The strain along [001] under uniaxial stress that gives LiF (rock salt) a chosen band gap

The question here is at which strain along [001] under uniaxial stress the band gap of LiF (rock salt) reaches 10.58 eV, within 0.01 eV. It is answered with r2SCAN+D4 calculations in VASP 6.6.1. For this question the available runs cover -0.8, 0, +0.8 and +1.6 % only.

At 0 %, the starting point, the calculation yields 10.69 eV.
The value lies above the target. With only one point it is unclear in which direction to move, so the next run is at -0.8 %. It gives 10.73 eV.
A linear estimate from the last two results puts the target near +2.20 %, so the next run is at +1.6 %, the closest setting available, and gives 10.58 eV.
With this the result falls inside the tolerance, so no further runs are needed.